Question for this entry: which of the 10 crystals of space group P-6m2 reaches a maximum zone-centre phonon frequency without LO shift of 329 cm⁻¹ (within 20 cm⁻¹)? Each candidate gets its own SevenNet-l3i5 calculation in SevenNet.

Earlier calculations give the following volumes per atom for the candidates:

```
candidate  volume per atom (Å³)
Sc2AlSb3                  25.81
MgAg4Ge                   18.37
BaSrGe2S6                 23.46
NbMoN2                    10.57
NbReB4                     9.50
Ta2Mo3C5                  10.79
SrMg4Ti                   26.71
Al2CuAgO4                 10.84
Pd8SiGe3                  15.18
CaY6Ag                    31.42
```

Among crystals of space group P-6m2, a larger volume per atom has mostly gone with a lower maximum zone-centre phonon frequency without LO shift in earlier results, so I let that guide the choice.

The first candidate is NbReB4, and its maximum zone-centre phonon frequency without LO shift comes out as 956 cm⁻¹.

Above target. Next candidate: SrMg4Ti, volume per atom 26.71 Å³, which is larger. It gives 320 cm⁻¹.

This is within tolerance, so the search ends here after two runs.